# Determination of the biaxial strain in its plane at which Sn2CO2 (single layer) attains a specified film height

This entry determines, by calculations with PBEsol in VASP, the biaxial strain in its plane that brings the film height of Sn2CO2 (single layer) to 4.56 Å within 0.02 Å. Calculations are available at the following settings only: 0, +1.5, +3 and +6 %.

Starting at +1.5 %, one obtains 4.44 Å. With the value too low and only one run available, the direction is unknown, and a second run at 0 % returns 4.55 Å. The search concludes at 0 %, where the value of 4.55 Å satisfies the target of 4.56 Å, after two runs.